**Dependence of the density of Ti2WMoCN (Imm2) on biaxial strain in the (001) plane**

The biaxial strain in the (001) plane is varied until the calculated density of Ti2WMoCN (Imm2) comes within 0.01 g/cm³ of 8.79 g/cm³. All runs use SevenNet-l3i5 in SevenNet. The admissible settings for a run are limited to 0, +0.5, +1 and +1.5 %.

Starting at 0 %, the calculation gives 8.87 g/cm³.

At this stage the result was too high. It is known that stretching a crystal usually lowers its density. Accordingly, the search moved to +1 %, where the calculated value was 8.79 g/cm³.

This satisfies the tolerance. In total the search comprised two runs.